A search among crystals of three elements for a prescribed shear modulus

This search examines 14 crystals of three elements for a shear modulus of 22 GPa, with a tolerance of 5 GPa. Each candidate is calculated individually with PBEsol, using VASP.

Earlier calculations provide the mean nearest-neighbour distance for every candidate, as given in the following table.

| candidate | mean nearest-neighbour distance (Å) |
|---|---|
| ZrV2B6 (R-3m) | 1.95 |
| Mg4Se3S (P-43m) | 2.51 |
| CaTlF3 (cubic perovskite) | 2.40 |
| TiSnO3 (cubic perovskite) | 2.11 |
| CoSiGe (half-Heusler) | 2.36 |
| Hf3SiO8 (Immm) | 1.91 |
| TiNiSi2 (P4/mmm) | 2.57 |
| Al2CO (R3m) | 1.92 |
| Li8Se3S (Pm-3m) | 2.51 |
| CdGeP2 (I-42d) | 2.39 |
| Ta4NbC5 (P-6m2) | 2.26 |
| SiGe3Sn2 (P3m1) | 2.52 |
| LuCuO3 (cubic perovskite) | 2.01 |
| Mg2TeS (R3m) | 2.54 |

For crystals of three elements, earlier results indicate that the shear modulus is mostly lower where the mean nearest-neighbour distance is larger. This trend is used to choose the next candidate.

The first calculation, for CdGeP2, gives 37 GPa. The value is above the target. A larger mean nearest-neighbour distance is therefore sought, and Mg4Se3S (2.51 Å) is calculated next, giving 16 GPa. Since the result is too low, the search moves to a smaller mean nearest-neighbour distance. The candidate CaTlF3, whose mean nearest-neighbour distance is 2.40 Å, gives 25 GPa. The search among the crystals is therefore complete, with this crystal meeting the target of 22 GPa.